Among 10 crystals that contain lead, one with a formation energy of -0.68 eV/atom within 0.08 eV/atom is sought. Candidates are calculated one after another using SevenNet-0 in SevenNet 0.13.0. Earlier calculations give the volume per atom of each candidate, as listed in the following table.

| candidate | structure | volume per atom (Å³) |
|---|---|---|
| Zn4PbS5 | R3m | 22.4 |
| ZrHfSnPbO6 | F-43m | 14.6 |
| HfTi2Pb3O9 | Cmmm | 13.2 |
| Pb4Te2SeS | C2/m | 32.0 |
| BaMg2Pb2 | P4/nmm | 31.3 |
| ZrAl2PbO6 | R32 | 10.7 |
| Zn5PbS6 | P3m1 | 22.1 |
| Zr3HfPb4O12 | I4mm | 15.1 |
| ZrSnPb2O6 | P4mm | 14.7 |
| MgGe2PbN4 | Cm | 14.4 |

Among crystals that contain lead, a larger volume per atom has in earlier results mostly gone together with a higher formation energy, and the selection follows this relation. The search begins with ZrAl2PbO6, whose formation energy comes out as -2.56 eV/atom. A result below the target calls for a crystal with a larger volume per atom. The next candidate, Zn4PbS5 (22.4 Å³), gives -0.70 eV/atom. With its result inside the tolerance, this crystal is the one sought, and no further candidates are examined.